# Finding the pressure that gives YNiSb (half-Heusler) the wanted lattice parameter a

The task here is to find the pressure at which YNiSb (half-Heusler) has a lattice parameter a of 6.289 Å, allowing 0.005 Å either way. The calculations use PET-OMat-S in UPET 0.3.1. For this question, I am limited to 0, 1.5, 3 and 4.5 GPa.

I begin at 0 GPa, which gives 6.355 Å. My result is too high at this point. Since pressure usually shortens the lattice parameters, the next setting should be 3 GPa. It gives 6.287 Å. That meets the tolerance, and the search is complete. If I interpolate between the runs, the value of exactly 6.289 Å lies at about 2.91 GPa.